Biaxial strain in the (001) plane as a means of setting the Fermi velocity of ScS (rock salt)

This section determines the biaxial strain in the (001) plane at which ScS (rock salt) attains a Fermi velocity of 7.347 ×10⁵ m/s, within 0.020 ×10⁵ m/s, using SCAN calculations carried out in VASP 6.6.1. Calculations are available at -1, 0, +1 and +2 % and at no other settings.

A first calculation is made at 0 % and returns 7.530 ×10⁵ m/s. Because one result cannot indicate the direction, and this one lies above the target, a second point at -1 % is calculated. It comes out at 7.620 ×10⁵ m/s. Drawing a straight line through the two latest points, one expects the target at roughly +2.0 %. At +2 %, the nearest setting available, the calculation gives 7.146 ×10⁵ m/s. A straight line through the last two runs reaches the target at about +0.7 %. The nearest available setting is +1 %, which gives 7.337 ×10⁵ m/s. This lies within the tolerance of the target, and the search ends after four runs.